Let us ask at what strain along [111] under uniaxial stress the mean nearest-neighbour distance of ZnS (zinc blende) equals 2.312 Å, allowing a tolerance of 0.001 Å. The answer comes from calculations with PBEsol, made in GPAW. We are restricted to the settings -2.4, -1.6, -0.8 and 0 %, since these are the only ones for which calculations can be run.

A first calculation at 0 % yields 2.319 Å.

The value so far is too high. Since stretching a crystal usually moves its atoms apart, the next setting lies on the side that corrects this, and it is -0.8 %. It gives 2.312 Å.

This lies within the tolerance of the target, so the search ends after two runs.